The aim here is to find the thickness of a hydrogen-capped film with (001) faces at which SiGe (Pmma) has a band gap of 1.02 eV, within 0.05 eV. The calculations use MS2 in GPAW. The structures used here come from an earlier relaxation with LDA. We only have calculations at 5.5, 11, 16.5 and 22 Å, so those are the settings to choose from.

The first run, at 5.5 Å, gives 2.34 eV.

An extreme setting was tried first. The value there is too high. Only one direction is left open. Setting 11 Å is run next. It yields 1.46 eV.

Since the last step helped but not enough, we push on to 16.5 Å, which gives 1.12 eV.

Right direction, too small a step. A run further along, at 22 Å, comes out at 1.00 eV.

That result is within the tolerance, which ends the search.